**Solution: picking one of the crystals that contain gallium with a set shear modulus**

The task is to find, among 12 crystals that contain gallium, one with a shear modulus of 150.58 GPa within 3.00 GPa. Each candidate is calculated in turn with PET-OMAD-S in UPET.

Given data: the mean nearest-neighbour distance of every candidate, taken from earlier calculations.

\begin{tabular}{lrr}
\hline
candidate & structure & mean nearest-neighbour distance (Å) \\
\hline
AlGa3P4 & P3m1 & 2.356 \\
GaSb3As3P & Pmm2 & 2.584 \\
GaIr2Bi & P-6m2 & 2.612 \\
Al2GaAs3 & Cc & 2.457 \\
GaIn4As5 & Imm2 & 2.565 \\
Ga2In4Sb5N & P3m1 & 2.564 \\
Ga3InSb3As & R3m & 2.580 \\
YSc3GaInN6 & Cm & 2.195 \\
Li2GaInTe4 & I-4 & 2.673 \\
Ga3InSb3As & P3m1 & 2.604 \\
Sc2Al3GaN6 & Cm & 2.053 \\
Ga5InAs3P3 & Cm & 2.401 \\
\hline
\end{tabular}

To choose the next candidate, use the trend seen earlier for crystals that contain gallium: those with a larger mean nearest-neighbour distance mostly have a lower shear modulus. Starting with GaIn4As5, the result is 26.21 GPa. The result lies below the target, so Sc2Al3GaN6, whose mean nearest-neighbour distance is smaller at 2.053 Å, is tried. It gives 151.32 GPa. That matches the target of 150.58 GPa, and the search stops after two runs.